The task is to find which of 11 crystals of four elements has a mean nearest-neighbour distance of 2.358 Å, within 0.020 Å. The mean nearest-neighbour distance is calculated for one candidate at a time with PBE+D3(BJ) in VASP.

Each candidate's mean atomic mass is known in advance. The values are:

```
candidate     structure  mean atomic mass (u)
V2Pt3Se9S          P3m1                    95
CrWSe2S2           P3m1                    76
Sb4TeSe3S2           Cm                    92
Pt3Sn2Se8S2       P-3m1                   101
NbMoBr2N2         P-6m2                    63
Al4Te2SeS            P3                    59
InSb3Te4Se2          Pm                   115
Sc2Sb2Te3Se3         Pm                    95
Pd2SnTe4Se2        P3m1                   111
Mo2Sn2TeSe7          Pm                    92
SrHg2SnO5          P3m1                    76
```

For crystals of four elements, earlier results suggest that the mean nearest-neighbour distance is mostly larger when the mean atomic mass is higher. The choice of candidates follows this trend. For the first candidate, Mo2Sn2TeSe7, the calculation gives 2.590 Å. Since the value is too high, we pick SrHg2SnO5, whose mean atomic mass is lower at 76 u. The calculation gives 2.341 Å. This crystal therefore meets the target of 2.358 Å, and the search is complete after two runs.